Which pressure gives TaNbIn2Se4 (P-6m2) a volume per atom of 24.22 Å³, within 0.09 Å³? This is determined with MACE-MPA-0 in MACE. Runs are possible only at the following settings: 0, 1.5, 3 and 4.5 GPa.

First run at 4.5 GPa: 22.52 Å³.

The current value is too low. It is known that pressure lowers the volume per atom. The next setting is therefore 1.5 GPa, giving 23.62 Å³.

A linear estimate through the last two results gives about -0.1 GPa. Nearest available is 0 GPa: 24.28 Å³.

That is close enough to the target, so the search stops here.